Crystals that contain lead with a given minimum direct gap

Which of 11 crystals that contain lead has a minimum direct gap of 1.7 eV, within 0.1 eV? The minimum direct gap is calculated for one candidate at a time with r2SCAN in GPAW. Structural relaxation preceded the calculations and was done with rev-vdW-DF2. The mean atomic mass of each candidate is already known:

| candidate | structure | mean atomic mass (u) |
|---|---|---|
| SnPbO3 | P4mm | 74.78 |
| Pb4SeS3 | P4/mmm | 125.49 |
| SnPbSeS | Pm | 109.24 |
| SnPbI4 | P2/m | 138.92 |
| PbSe | Cmcm | 143.09 |
| CdPb2Cl6 | P3m1 | 82.17 |
| ZnPbSe2 | P3m1 | 107.63 |
| CdPb2Br6 | P3m1 | 111.80 |
| PbTe | rock salt | 167.40 |
| CdPb2I6 | P3m1 | 143.13 |
| SnPbO2 | P4mm | 89.48 |

For crystals that contain lead, earlier results indicate that the minimum direct gap mostly falls as the mean atomic mass rises: a higher mean atomic mass usually means a smaller minimum direct gap. This informs the selection.

For SnPbSeS, the first candidate, the minimum direct gap comes out as 1.2 eV.

Too low, so the search turns to a lower mean atomic mass, choosing CdPb2Cl6 (82.17 u), which gives 3.2 eV.

The last two results, joined by a straight line, point to a mean atomic mass near 102.47 u. Among those left, ZnPbSe2 at 107.63 u is closest, and it gives 1.7 eV.

The search ends here, as this crystal fulfils the requirement.